Picking a crystal with a set surface energy from films that contain magnesium

Which of these 11 films that contain magnesium has a surface energy of 0.67 J/m², give or take 0.05 J/m²? One candidate at a time, PET-OMat-S calculations in UPET answer that.

Earlier calculations give the mean nearest-neighbour distance of every candidate, listed below.

```json
[
  {"candidate": "MgCu2O3(010)", "crystal structure": "Pmmn", "film": "4.8 Å", "mean nearest-neighbour distance (Å)": 2.02},
  {"candidate": "KMgNiIO6(11-20)", "crystal structure": "P312", "film": "5.2 Å", "mean nearest-neighbour distance (Å)": 2.00},
  {"candidate": "KMgBi(100)", "crystal structure": "P4/nmm", "film": "4.9 Å", "mean nearest-neighbour distance (Å)": 3.12},
  {"candidate": "MgZn2HgS4(11-20)", "crystal structure": "P3m1", "film": "5.9 Å", "mean nearest-neighbour distance (Å)": 2.36},
  {"candidate": "Mg2SiSnN4(100)", "crystal structure": "I-4", "film": "9.5 Å", "mean nearest-neighbour distance (Å)": 1.87},
  {"candidate": "MgZn4Te4Se(100)", "crystal structure": "Imm2", "film": "6.5 Å", "mean nearest-neighbour distance (Å)": 2.60},
  {"candidate": "Mg2PtSn(11-20)", "crystal structure": "P6_3/mmc", "film": "11.5 Å", "mean nearest-neighbour distance (Å)": 2.71},
  {"candidate": "Mg2Zn3CdO6(10-10)", "crystal structure": "P31m", "film": "14.9 Å", "mean nearest-neighbour distance (Å)": 1.98},
  {"candidate": "MgCd2Te2Se(11-20)", "crystal structure": "P3m1", "film": "9.1 Å", "mean nearest-neighbour distance (Å)": 2.69},
  {"candidate": "MgCd2O3(10-10)", "crystal structure": "P-3m1", "film": "11.2 Å", "mean nearest-neighbour distance (Å)": 2.16},
  {"candidate": "BaMg2Ge2(100)", "crystal structure": "I4/mmm", "film": "9.2 Å", "mean nearest-neighbour distance (Å)": 2.81}
]
```

To pick the next candidate, it helps that earlier results for films that contain magnesium show the surface energy mostly falling as the mean nearest-neighbour distance rises: a larger mean nearest-neighbour distance tends to mean a lower surface energy.

Starting with Mg2SiSnN4(100), the result is 2.65 J/m².

Too high. Moving to a larger mean nearest-neighbour distance, the next candidate is KMgBi(100) at 3.12 Å, giving 0.31 J/m².

The last two results, joined by a straight line, reach the target at a mean nearest-neighbour distance of about 2.93 Å. So next is BaMg2Ge2(100), with 2.81 Å, giving 0.73 J/m².

So the search ends without a match. Going by the results so far and the rule that guided the search, the crystal we want should have a mean nearest-neighbour distance between 2.81 Å and 3.12 Å, but none of the untried candidates lies in that window. The closest I got was BaMg2Ge2(100), at 0.73 J/m².